The search covers 15 crystals that contain oxygen and seeks a mean nearest-neighbour distance of 1.9558 Å, within 0.0200 Å. The mean nearest-neighbour distance of each candidate is calculated separately with PBEsol in CP2K 2026.2.

For all candidates, the mean atomic mass is already available, as listed below.

| candidate | structure | mean atomic mass (u) |
|---|---|---|
| CaTiO3 | I4/mcm | 27 |
| TiSi2GeO8 | Imm2 | 25 |
| LiNbO3 | R-3 | 30 |
| WGeO4 | R-3m | 53 |
| BaBiO3 | R-3 | 79 |
| CeCdCuO4 | I4mm | 54 |
| HfSnPb2O6 | I4mm | 81 |
| ZrSi2GeO8 | C2/m | 29 |
| Si2N2O | Cmc2_1 | 20 |
| MgCdGeSnO6 | R3 | 42 |
| ZrSi2O6 | C2 | 27 |
| ScGa3O6 | R3 | 35 |
| MgZn3O4 | P3m1 | 36 |
| Ti3SiO8 | C2/m | 25 |
| LiAlO2 | P4_12_12 | 16 |

Within crystals that contain oxygen, earlier results link a higher mean atomic mass to a larger mean nearest-neighbour distance in most cases. The candidates are chosen accordingly.

1. First, ZrSi2O6 is calculated, giving a mean nearest-neighbour distance of 1.6663 Å.
2. Too low a value calls for a higher mean atomic mass, so CeCdCuO4 (54 u) follows. It gives 2.1266 Å.
3. The last two results, joined by a straight line, point to a mean atomic mass of about 44 u. MgCdGeSnO6, with 42 u, is the closest remaining candidate and gives 1.9982 Å.
4. A straight line through the previous two results reaches the target at a mean atomic mass of about 38 u. Calculating MgZn3O4, the closest remaining candidate at 36 u, gives 1.9811 Å.
5. The result lies above the target. The search therefore moves to ScGa3O6, whose mean atomic mass is lower at 35 u, and obtains 1.9536 Å.

This crystal fulfils the condition, which concludes the search.